Calculations with PBE+U in GPAW serve to locate the pressure at which GaCuTeO (P3m1) reaches a density of 6.15 g/cm³, within 0.02 g/cm³. The available settings were limited to 0, 1.5, 3 and 4.5 GPa.

The search begins at 4.5 GPa, with a result of 6.38 g/cm³.

The value so far is too high. Since pressure raises the density, the next setting is 3 GPa, which gives 6.27 g/cm³.

Linear estimation from the last two runs gives about 1.4 GPa. At 1.5 GPa, the closest setting available, the result is 6.14 g/cm³.

With this value inside the tolerance, the search stops after three runs.